We look for a crystal among 9 single layers with an ionisation energy of 7.795 eV, to within 0.070 eV. Each candidate is calculated separately, using HSE06@PBE in GPAW 26.7.0. All structures were first relaxed with PBE+D3(BJ) and then used as they were.

For each candidate, the band gap is already available from earlier calculations. The values are as follows.

```
candidate   band gap (eV)
AgSO3F                4.1
CdHgBr4               3.3
LiAuI4                1.5
Bi2S2O                1.2
MgBr2                 6.0
AsPO4                 6.1
LaIO                  5.3
Hf4PtSe2S8            1.6
LiBiCl4               3.8
```

In earlier results for single layers, the ionisation energy has mostly been higher where the band gap is larger, so the band gap serves as a guide for picking candidates.

The search begins with AgSO3F, whose ionisation energy is 8.101 eV.

The target lies below this result, so the search continues with CdHgBr4, which has a smaller band gap of 3.3 eV. It yields 7.780 eV.

Its result is within the tolerance, so the search stops here with this crystal as the answer.